# Screening films with (0001) faces by work function

The question is which of 11 films with (0001) faces has a work function of 4.49 eV, to within 0.05 eV. We answer it with PBE calculations in VASP 6.6.1, one candidate at a time.

Earlier calculations provide the mean nearest-neighbour distance for every candidate, as the following table shows.

| candidate | crystal structure | film | mean nearest-neighbour distance (Å) |
|---|---|---|---|
| NiRe3(0001) | P6_3/mmc | 8.7 Å | 2.59 |
| Al3Cu2(0001) | P-3m1 | 20.2 Å | 2.50 |
| Co5Ni2(0001) | – | 14 Å, Ni at the surface | 2.46 |
| ScZn3(0001) | P6_3/mmc | 4.4 Å | 2.70 |
| TaSi2(0001) | P6_222 | 6.6 Å | 2.61 |
| Ge4Br(0001) | – | 13 Å, H-capped, Br at the surface | 2.43 |
| Fe2Ni9Pt(0001) | P-3m1 | 12.4 Å | 2.50 |
| NiAg2(0001) | – | 14 Å, Ni at the surface | 2.76 |
| Li5Sn2(0001) | R-3m | 19.8 Å | 2.83 |
| FeTc(0001) | – | 9 Å, Fe at the surface | 2.64 |
| Cu2AgAu(0001) | – | 7 Å, Cu at the surface | 2.72 |

In earlier results for films with (0001) faces, the work function is mostly smaller where the mean nearest-neighbour distance is larger. This guides which candidate we examine next.

Starting with Fe2Ni9Pt(0001), we find a work function of 5.03 eV. The value exceeds the target, and we choose FeTc(0001), whose mean nearest-neighbour distance is larger at 2.64 Å. It gives 4.48 eV. With this result, the search finds the crystal that matches the target of 4.49 eV.